### Screening crystals of space group P3m1 by elastic constant C12

I look for an elastic constant C12 of 42.5 GPa, within 4.0 GPa, among 10 crystals of space group P3m1. The calculations are done with PET-MAD-S 1.6 in UPET, one crystal at a time.

The table below lists the volume per atom of every candidate, taken from earlier calculations.

```
candidate     volume per atom (Å³)
TaNb2CN2                      11.1
CsHfTlF6                      18.4
Hf2MoCN2                      11.4
Zn3Cd3Te5Se                   30.8
Ga3InSb4                      30.4
Al3Ga4InAs8                   23.5
Hg3TeSeS                      30.4
Cd3Hg3Te4Se2                  33.3
K2Pb2SbP                      34.5
CdHgTeS                       30.3
```

For crystals of space group P3m1, I know from earlier results that the elastic constant C12 mostly falls as the volume per atom rises. Where I need a lower elastic constant C12, I pick a candidate whose volume per atom is larger. For TaNb2CN2, the first candidate, I find 133.5 GPa. That is too high, so I turn to a crystal with a larger volume per atom: CdHgTeS, at 30.3 Å³. It gives 39.5 GPa. This is near enough to 42.5 GPa, and I take this crystal as the one sought.